To find the pressure that brings the lattice parameter a of LaAl2 (cubic Laves) to 7.8751 Å (tolerance 0.0100 Å), we ran a series of PBEsol calculations in GPAW 26.7.0. Within this study, runs can be made at 0, 1.5, 3, 4.5 and 6 GPa and at no other setting.

Starting from 0 GPa, we obtain 8.0672 Å. At this stage the result was too high. It is known that pressure usually shortens the lattice parameters, so 1.5 GPa was chosen next, giving 8.0132 Å. A straight line through the last two runs reaches the target at about 5.3 GPa. The nearest available setting, 6 GPa, gives 7.8735 Å. Since this result is within the tolerance, no further runs were needed. In total, the search took three runs.